# Finding a crystal with a chosen volume per atom among crystals of space group P4_2/mnm

This section searches 8 crystals of space group P4_2/mnm for one with a volume per atom of 10.1 Å³. A deviation of 0.3 Å³ is allowed. Each candidate is calculated separately with LDA in VASP 6.6.1. The mean atomic mass is already known for every candidate. It is listed in the table below.

```
candidate	mean atomic mass (u)
TiO2	26.6
MgC2	16.1
WO2	71.9
ZnO	40.7
Zn3Ir	97.1
Ga3Ir	100.3
TaO2	71.0
BN	12.4
```

The choice of candidate follows earlier results. For crystals of space group P4_2/mnm, the mean atomic mass and the volume per atom mostly rise together.

First, WO2 is calculated. The result is 10.8 Å³. The value lies above the target. A crystal with a lower mean atomic mass is therefore next. This is TaO2, at 71.0 u. The result is 11.4 Å³. The result for TaO2 is further from the target than before. The rule of thumb predicted the opposite. So the mean atomic mass does not explain everything. The search continues from here. Since the value is too high, the search moves to a lower mean atomic mass. The next candidate is TiO2, with 26.6 u. It gives 10.1 Å³. The target of 10.1 Å³ is met within the tolerance. The search over crystals took three runs.